Among 12 crystals of space group P3m1 that contain oxygen, one with a net spin moment per atom of 0.38 μB within 0.04 μB is sought. Candidates are calculated one after another using PBE in the unnamed plane-wave code. The volume per atom of every candidate is known from earlier calculations and is given in the following table.

| candidate | volume per atom (Å³) |
|---|---|
| GdSc4In3O12 | 12.269 |
| GaCuO2 | 12.526 |
| FeCuSeO | 15.701 |
| CdCo3O4 | 12.909 |
| MgCu5O6 | 11.739 |
| FeCuSO | 14.694 |
| LaErO3 | 15.126 |
| LaY2TiO6 | 13.504 |
| FeCuTeO | 17.265 |
| MgCd2CoO4 | 14.341 |
| MgZn4CoO6 | 12.244 |
| Gd3Sc4InO12 | 12.628 |

Earlier results for crystals of space group P3m1 that contain oxygen show that those with a larger volume per atom mostly have a larger net spin moment per atom. This trend guides the choice of candidates. For the first candidate, MgZn4CoO6, the calculation gives 0.25 μB. As the result falls short of the target, the next candidate has a larger volume per atom. This is CdCo3O4, at 12.909 Å³, which gives 1.12 μB. A linear estimate from the last two results puts the target near a volume per atom of 12.343 Å³. The nearest remaining candidate is GdSc4In3O12, at 12.269 Å³, which yields 0.35 μB. The result matches the target of 0.38 μB within the tolerance, so this is the crystal that was looked for.